Calculations with PBE in VASP are used to find the share of Pb replaced by Sn at which FePdPb4 (I422) has a density of states near the Fermi level of 0.57 states/eV per atom, to within 0.01 states/eV per atom. Prior to these calculations, the structures had been relaxed with PBEsol. No settings other than 0, 25, 50, 75 and 100 % were considered in the runs.

At 75 %, the first run yields 0.63 states/eV per atom.

With the value too high and only one run available, the direction is unknown. A second run is therefore made at 100 %, giving 0.58 states/eV per atom.

The target of 0.57 states/eV per atom is met within the tolerance, and the search is stopped.